For BaSrTa2O6 (Amm2), the pressure is to be found at which the lattice parameter b comes to 3.16 Å ± 0.01 Å. Each setting is calculated with PBE in the unnamed code. We can perform runs at 0, 4, 8 and 16 GPa, but at no other settings.

The first run, at 0 GPa, gives 3.19 Å.

The value so far is too high. Since pressure usually shortens the lattice parameters, the next run moves to 4 GPa, which gives 3.16 Å. The result lies close enough to the target of 3.16 Å, and the search stops after two runs.